# Finding a target elastic constant C33 among crystals of space group P-4m2

Using AM05 in SIESTA, we calculate the elastic constant C33 of 14 crystals of space group P-4m2 one by one until one reaches 102 GPa, within 5 GPa.

For each candidate, the volume per atom is already known from previous calculations:

| candidate | volume per atom (Å³) |
|---|---|
| Ga2SbP | 24.658 |
| Rb3K3Ag2O2 | 32.438 |
| GaBP2 | 15.704 |
| NaLiHgTe2 | 30.098 |
| Si3Sn | 23.576 |
| YGaN2 | 14.651 |
| Al4AsP3 | 21.335 |
| GaAlSb2 | 29.348 |
| Mg2SeS | 24.955 |
| Cd2SeS | 26.339 |
| Be2TeS | 17.831 |
| Al2SbP | 24.922 |
| Si3Ge | 20.987 |
| KMgScN2 | 19.075 |

Earlier data on crystals of space group P-4m2 show a tendency that helps here. Those with a larger volume per atom mostly have a lower elastic constant C33, and the next candidate is chosen accordingly.

The first calculation, for NaLiHgTe2, gives an elastic constant C33 of 48 GPa.

The result falls short, and the next choice is Ga2SbP, whose volume per atom of 24.658 Å³ is smaller. It yields 101 GPa.

This crystal is the one that was looked for, so the search ends here.